### Strain along [110] under uniaxial stress required for a given uniaxial stress of MgO (rock salt)

This search looks for the strain along [110] under uniaxial stress that gives MgO (rock salt) a uniaxial stress of 1.7 GPa, allowing 0.3 GPa. All runs are done in the chgnet package with CHGNet 0.3.0. Runs are possible only at the following settings: -1.5, -0.75, +0.75 and +1.5 %.

The search starts at +1.5 %, which gives 3.0 GPa.

-0.75 % is chosen next because the value so far is too high and more stretching needs more tensile stress. It gives -1.5 GPa.

Fitting a straight line to the last two results puts the target near +0.85 %. The run is made at +0.75 %, the nearest available setting, and gives 1.5 GPa.

That lies within the tolerance, so no further run is needed. Total: three runs.